**Searching crystals of space group R3m for a wanted minimum direct gap**

We are looking for a crystal among 10 crystals of space group R3m whose minimum direct gap is 0.566 eV to within 0.030 eV. The minimum direct gap is calculated for one candidate after another, using HSEsol in VASP. Before these calculations, the structures had been relaxed with another method, r2SCAN+D3(BJ). The table below gives the known mean atomic mass of each candidate.

\begin{tabular}{lr}
\hline
candidate & mean atomic mass (u) \\
\hline
InSe & 97 \\
BiSbTe3 & 143 \\
Al2TeSe & 65 \\
InSbTe2S & 105 \\
BiSb3Te3Se3 & 119 \\
BiSbSe3 & 114 \\
InSbSe3 & 95 \\
GaTlTeSe & 120 \\
In2TeSe & 109 \\
Ga2TeSe & 87 \\
\hline
\end{tabular}

A useful guide here comes from earlier results for crystals of space group R3m. In these, a higher mean atomic mass is mostly found together with a smaller minimum direct gap, and we chose candidates accordingly.

First we calculate Al2TeSe, which gives 1.981 eV.

Since we are above the target, we look for a higher mean atomic mass. For GaTlTeSe it is 120 u, and the result is 0.417 eV.

If the result changes linearly with the mean atomic mass through the last two points, the target lies at about 115 u. We therefore take BiSbSe3, whose mean atomic mass of 114 u is the closest left, and get 0.479 eV.

From a linear estimate based on the last two results, a mean atomic mass of about 106 u should reach the target. The best match left is InSbTe2S, at 105 u, which gives 0.553 eV.

So this is the crystal that was sought, and the search ends at this point.